### Identifying a crystal with a prescribed net spin moment per atom among crystals that contain lead

The aim is to identify which of 8 crystals that contain lead has a net spin moment per atom of 0.18 μB, to within 0.01 μB. The net spin moment per atom is calculated with PBE in the unnamed code, one candidate at a time. For each candidate, the density of states at the Fermi level has been determined in previous calculations, as summarised in the table below.

```
candidate                  DOS at the Fermi level (states/eV per atom)
BaMnPbBi (Imm2)                                                  0.681
HfRuPb2O6 (P4mm)                                                 0.305
TiRuPb2O6 (I4/m)                                                 0.261
ZrRuPb2O6 (P4/mmm)                                               0.321
BaMnPbSb (Imm2)                                                  0.668
TiRuPb2O6 (Fm-3m)                                                0.248
RuPbO3 (cubic perovskite)                                        0.455
BaMnPbAs (Imm2)                                                  0.525
```

In selecting candidates, use is made of the observation, based on earlier results for crystals that contain lead, that a higher density of states at the Fermi level is mostly associated with a smaller net spin moment per atom.

The calculation for BaMnPbAs, taken first, gives 0.00 μB.

To raise the result, a candidate with a lower density of states at the Fermi level is selected, namely TiRuPb2O6 (I4/m) (0.261 states/eV per atom). It yields 0.20 μB.

The straight line defined by the last two results reaches the target at a density of states at the Fermi level of approximately 0.287 states/eV per atom. The next calculation is therefore made for HfRuPb2O6, whose density of states at the Fermi level of 0.305 states/eV per atom is closest, and gives 0.18 μB.

The deviation from the target lies within the tolerance. This crystal is accordingly the one sought, found after three runs.